The goal is a refractive index of 3.229, within 0.060, and the candidates are 10 crystals of three elements. Calculations with PBEsol in VASP 6.6.1 are done for one candidate at a time.

Previous calculations provide the minimum direct gap for all candidates, summarised here.

```
candidate  structure  minimum direct gap (eV)
Cs2IBr        P4/mmm                     3.99
Ti3GeO8        P-4m2                     2.33
ScPO4       I4_1/amd                     4.95
B3AsP2          P3m1                     2.58
TiSnO3        P2_1/m                     2.07
Al5GaAs6        Pmm2                     1.32
Rb2PdC2        P-3m1                     1.49
CsKCl2          R-3m                     4.91
SrTiO3          Amm2                     2.28
Mg3Al2N4        C2/c                     2.78
```

The selection is guided by a trend seen in earlier results for crystals of three elements: a larger minimum direct gap mostly comes with a lower refractive index. We start with B3AsP2, which gives 3.087. This is too low, so the next candidate has a smaller minimum direct gap: Ti3GeO8, whose minimum direct gap is 2.33 eV. It gives 1.712. Against expectation, Ti3GeO8 lies further from the target. The minimum direct gap alone does not decide the outcome, so the search goes on. Since the value is too low, the next choice is Al5GaAs6, with a smaller minimum direct gap of 1.32 eV. The result is 3.192. With this result, the search for a crystal near 3.229 is complete.